The question is which of 12 crystals of four elements has a minimum direct gap of 1.02 eV, within 0.06 eV. The minimum direct gap is calculated for one candidate at a time with vdW-DF-cx in VASP 6.6.1. The following table lists the candidates together with their volume per atom, taken from earlier calculations.

```
candidate	structure	volume per atom (Å³)
AlGa2InSe4	P3m1	25.7
HfTiSi2C4	P3m1	12.3
TaInGe2O6	P4/mmm	13.2
Ga4TeSe2S	P3m1	25.0
AlGa2InTe4	P3m1	31.4
SrTiSeO2	Pmm2	17.5
AlGaInP3	P3m1	22.1
TaInSn2O6	P4/mmm	13.7
Sc2Al2InN5	C2/m	10.4
Al4TeSe2S	P3m1	25.4
Ca2TaInO6	P4/mmm	13.4
In4TeSe2S	P3m1	29.9
```

For crystals of four elements, previous calculations indicate that the minimum direct gap is mostly smaller where the volume per atom is larger. The candidates are selected on this basis.

1. The search begins with TaInGe2O6. Its minimum direct gap is 1.65 eV.
2. The result exceeds the target. The next candidate is therefore AlGaInP3, whose volume per atom is larger at 22.1 Å³. Its result is 1.07 eV.

With this result the search among the crystals is complete, after two runs.